The question here is at which strain along [001] under uniaxial stress the volume per atom of AlAgSe2 (I-42d) reaches 24.70 Å³, within 0.01 Å³. We answer it with calculations using PBEsol in CP2K 2026.2. Results can be looked up for the settings -1, 0, +1 and +2 %, but not for any intermediate setting.

The first run, at 0 %, gives 24.65 Å³. At this point the result is too low. It is known that stretching a crystal usually gives it more volume. The search therefore continues with +2 %, and the value becomes 24.75 Å³. Drawing a straight line through the last two results, we expect the target at about +1.0 %. The run at +1 %, the nearest setting we can use, gives 24.70 Å³. This meets the target within the tolerance. In total the search took three runs.